The task is to find, among 13 crystals of space group P-3m1, one whose minimum direct gap equals 1.330 eV to within 0.060 eV. Candidates are calculated one after another with rev-vdW-DF2, using Quantum ESPRESSO. Previous calculations have established the volume per atom of all the candidates, which are summarised in the table below.

\begin{tabular}{lr}
\hline
candidate & volume per atom (Å³) \\
\hline
WSeS & 19.63 \\
Ge2Bi2Se5 & 26.08 \\
In2SeS & 28.37 \\
SiP & 20.54 \\
Ge2Bi2Te5 & 31.17 \\
Mg2H2O3 & 8.60 \\
ZrHfS4 & 22.38 \\
ZrSn2S6 & 22.85 \\
HfSnS4 & 22.72 \\
GeBi2Sb2Se7 & 27.11 \\
ZrHf2S6 & 22.26 \\
HfPtS4 & 20.56 \\
WTeSe & 23.06 \\
\hline
\end{tabular}

In crystals of space group P-3m1, as earlier calculations show, a larger volume per atom mostly coincides with a smaller minimum direct gap. The search takes this tendency as its guide.

Calculated first, HfSnS4 has a minimum direct gap of 1.550 eV.

With the value above the target, WTeSe is chosen for its larger volume per atom of 23.06 Å³. Its result is 1.301 eV.

This crystal fulfils the requirement, and no further candidates need to be examined.